Which of 12 crystals that contain silicon has a longitudinal speed of sound of 4.05 km/s, within 0.20 km/s? The longitudinal speed of sound is calculated with SevenNet-l3i5 in SevenNet, one candidate at a time. Each candidate's mean nearest-neighbour distance, as found in earlier calculations, appears in the table below.

| candidate | structure | mean nearest-neighbour distance (Å) |
|---|---|---|
| HfTiMo2Si8 | Pm | 2.510 |
| Fe3Rh3SiGe2 | P-6 | 2.464 |
| SiGeSnO6 | P1 | 1.713 |
| Mg5ZnSi2O10 | C2/m | 1.813 |
| Sc2SiGeO7 | Cm | 1.763 |
| CdSiSb2 | I-42d | 2.678 |
| Zr3Mn3Ir3Si2Ge | Imm2 | 2.634 |
| Si16Ge3C | P1 | 2.264 |
| TiSiO4 | Pmma | 1.689 |
| Cd4SiGe3As4P4 | P1 | 2.422 |
| CoNiSiGe | P2_1 | 2.362 |
| NbWSi3C5 | P3m1 | 1.934 |

For crystals that contain silicon, earlier results link a larger mean nearest-neighbour distance to a lower longitudinal speed of sound in most cases. The choice of the next candidate follows this trend. The first candidate is TiSiO4, with a longitudinal speed of sound of 8.82 km/s. Since the value lies above the target, CdSiSb2 is chosen next for its larger mean nearest-neighbour distance of 2.678 Å. It yields 3.40 km/s. A straight line through the last two results puts the target at a mean nearest-neighbour distance of about 2.559 Å. Of the crystals left, HfTiMo2Si8 comes nearest (2.510 Å) and gives 6.35 km/s. A linear estimate from the last two results points to a mean nearest-neighbour distance of about 2.641 Å. The closest remaining candidate is Zr3Mn3Ir3Si2Ge, at 2.634 Å, which gives 4.59 km/s. After four runs, no crystal has been found. The results and the guiding rule place the mean nearest-neighbour distance of the wanted crystal between 2.634 Å and 2.678 Å. None of the remaining candidates has a mean nearest-neighbour distance in this interval. The nearest value, 4.59 km/s, belongs to Zr3Mn3Ir3Si2Ge.